Using rev-vdW-DF2 in VASP, runs at several settings of the pressure are made until the minimum direct gap of WSiGeO6 (P2) lies within 0.02 eV of 2.48 eV. Calculations are available only at 0, 3, 6 and 9 GPa.

We start at 0 GPa, which gives 2.82 eV. Settings on only one side remain after the first run, at an extreme setting, returned a value that is too high. Running 6 GPa next gives 2.55 eV. The value moved toward the target without reaching it. A run further on, at 9 GPa, gives 2.48 eV. This run is within the tolerance, and the search concludes after three runs.